A target density among crystals that contain cobalt

Among 10 crystals that contain cobalt, we looked for one with a density of 6.631 g/cm³, allowing 0.400 g/cm³, and evaluated the candidates one by one with LDA in the unnamed code.

Below, each candidate is shown with its known mean atomic mass.

```
candidate    structure  mean atomic mass (u)
MnCoNi3Pt3       P-4m2                109.40
InCo4Sn2Sb      I4/mmm                 88.72
CoRuSi4         P4/mmm                 45.39
Al3Co           P4/mmm                 34.97
Co2PdIrSi8        P2/m                 53.43
Mn4Co3Pt        P4/mmm                 73.95
Co3Ni4Sn4         P3m1                 80.58
Mn2FeCoB4           Pm                 33.49
Nb3Co2NiSi3       P3m1                 59.95
CoPt7            Fm-3m                178.06
```

For crystals that contain cobalt, earlier results show a higher density mostly where the mean atomic mass is higher, so this trend guides the search.

The search began with CoPt7, with a result of 20.665 g/cm³. Too high, so a lower mean atomic mass was needed next. Co2PdIrSi8, with a mean atomic mass of 53.43 u, yields 6.499 g/cm³. The target, 6.631 g/cm³, is thus matched within the tolerance, and the search ends with this crystal after two runs.